## A search among crystals that contain beryllium for a wanted value of effective hole mass

Which of the 10 crystals that contain beryllium has an effective hole mass within 0.030 mₑ of 2.688 mₑ? I calculated the candidates in turn with PBE, using SIESTA 5.4.2. Listed here is the minimum direct gap of each candidate, as obtained in earlier calculations.

| candidate | minimum direct gap (eV) |
|---|---|
| BeCd2O3 (Imm2) | 0.51 |
| Mg2Be2TeSe3 (R3m) | 1.19 |
| K2Be2BiAs (P-6m2) | 0.45 |
| MgBeO2 (P3m1) | 3.81 |
| Be3HgS4 (Cm) | 2.02 |
| Sc3BePS4 (P-43m) | 1.32 |
| ZnBeS2 (P3m1) | 3.30 |
| ZnBe3Hg2Te6 (P3m1) | 0.70 |
| Be3CdSe2S2 (P3m1) | 2.24 |
| K2Be2AsP (P-6m2) | 1.10 |

Earlier results for crystals that contain beryllium show that those with a larger minimum direct gap mostly also have a larger effective hole mass, and this is used to guide the choice of candidates. Starting with Be3CdSe2S2, the result is 0.677 mₑ. That is too low, so the next candidate should have a larger minimum direct gap: MgBeO2, at 3.81 eV. It gave 2.671 mₑ. MgBeO2 meets the target with 2.671 mₑ, after two runs.